# Dependence of the strain normal to the plane of SnO2 (rutile) on the biaxial strain in the (110) plane and choice of a working point

The aim of this experiment is to find the biaxial strain in the (110) plane at which SnO2 (rutile) has a strain normal to the plane of -0.8 %, with a tolerance of 0.1 %. The runs use AM05 in VASP 6.6.1. Calculations are available only at the following settings: -2, -1, +1 and +2 %.

Run 1 is made at +1 %. It gives -0.4 %. The value so far is too high. Since a crystal that is stretched in a plane usually gets thinner across it, the next run moves to +2 %, which gives -0.8 %. With this the target of -0.8 % is met within the tolerance, and the search is complete.